I sought the thickness of a film with (001) faces at which the net spin moment per atom of MnSi (P2_13) comes to 0.838 μB with a tolerance of 0.020 μB, running PBEsol calculations in SIESTA 5.4.2 at several settings. Calculations are available only at the following settings: 4.5, 6.7, 8.9 and 11.2 Å.

I started the search at 11.2 Å, where the value comes out as 0.691 μB.

I began at one end of the range of settings, and the result there was too low. All remaining candidates lie on the opposite side, so the second run uses 8.9 Å. It gives 0.749 μB.

Since the last change brought the value closer but not close enough, I went further, to 6.7 Å, where the result is 0.845 μB.

That is close enough to 0.838 μB, and the search is complete.